The aim is to identify, among 12 crystals of space group I-4, a crystal with a band gap of 2.101 eV within 0.090 eV, calculating the band gap of one candidate after another with BEEF-vdW in VASP. Values of the volume per atom from earlier calculations are available for all candidates and are shown below.

```
candidate    volume per atom (Å³)
TiAlAgTe4                  34.266
HfGe2SnO8                  10.773
MgCdGe2P4                  23.006
MgCdSi2P4                  21.466
MgBeSi2As4                 21.850
MgCdSn2P4                  26.117
MgCuAgSiSe4                24.665
MgBeGe2As4                 23.185
HfTiGe2O8                  10.262
ZnCu2GeTe4                 28.867
MgCdPb2P4                  27.869
Al2CuAgTe4                 30.377
```

Among crystals of space group I-4, a larger volume per atom has generally gone together with a smaller band gap in earlier results, which helps to decide which candidate to try.

The crystal Al2CuAgTe4 comes first, and its band gap turns out to be 1.006 eV. That is too low, so a crystal with a smaller volume per atom is chosen next: MgCdSi2P4, whose volume per atom is 21.466 Å³. It gives 1.709 eV. The value is too low, which points to a smaller volume per atom. The next choice, HfGe2SnO8 at 10.773 Å³, yields 2.138 eV. With this the result falls inside the tolerance, which identifies the crystal that was looked for.